# Screening crystals that contain zirconium for a target density of states near the Fermi level

Goal: among 9 crystals that contain zirconium, find one with a density of states near the Fermi level of 0.51 states/eV per atom within 0.03 states/eV per atom. Each candidate is calculated in turn with optB88-vdW using Quantum ESPRESSO 7.5. Prior to these calculations, PBEsol was used to relax the structures.

Already known for every candidate is its mean atomic mass, given here.

```
candidate         mean atomic mass (u)
Zr2Mo3N5 (P-6m2)                 54.03
ZrAg (R-3m)                      99.55
ZrAg (P4/nmm)                    99.55
ZrN (NiAs type)                  52.62
Zr2TiN3 (Immm)                   45.39
Zr2Hf2N3 (R3m)                   83.06
Zr5Al2C3 (R-3m)                  54.61
ZrAg (P4/mmm)                    99.55
Zr2HfTiN2 (Amm2)                 72.80
```

Guiding the choice is a trend from earlier results for crystals that contain zirconium: those with a higher mean atomic mass mostly have a higher density of states near the Fermi level.

1. The first candidate is ZrAg (P4/nmm), and its density of states near the Fermi level comes out as 0.56 states/eV per atom.
2. Above target, so the search moves to a lower mean atomic mass: Zr2HfTiN2 at 72.80 u gives 0.51 states/eV per atom.

With a result matching 0.51 states/eV per atom, this crystal is the one looked for. It took two runs.